### A screen of crystals of space group P6_3mc for a given maximum zone-centre phonon frequency without LO shift

We look for a maximum zone-centre phonon frequency without LO shift of 501.5 cm⁻¹, within 20.0 cm⁻¹, among 15 crystals of space group P6_3mc. Each candidate is calculated separately. The method is MACE-MPA-0, the program MACE. The table shows the mean nearest-neighbour distance for each candidate. These values come from earlier calculations.

```
candidate  mean nearest-neighbour distance (Å)
Zn2CuO3                                 1.9822
CrAlWC                                  2.1818
ZrTiMoC                                 2.3326
BaGeO3                                  2.1045
Be2HgS3                                 2.1667
Zn2HgS3                                 2.3904
Ti2AlN3                                 1.9376
BaIn2SbP                                2.9122
NbAlWC                                  2.2948
ZrAlWC                                  2.3225
LaAuPb                                  3.0104
MgS                                     2.4692
MgZn4O5                                 1.9989
HgCdTe2                                 2.8791
SiSn                                    2.6064
```

The mean nearest-neighbour distance helps us here. In earlier results for crystals of space group P6_3mc, crystals with a larger mean nearest-neighbour distance mostly had a lower maximum zone-centre phonon frequency without LO shift.

We begin with LaAuPb and obtain 120.1 cm⁻¹. The result is too low. A crystal with a smaller mean nearest-neighbour distance should help. We choose Be2HgS3, at 2.1667 Å, and get 595.2 cm⁻¹. Linear estimate puts the mean nearest-neighbour distance at about 2.3331 Å, so ZrTiMoC (2.3326 Å) is next. It gives 498.3 cm⁻¹. This is the crystal we want. It took three runs to find it.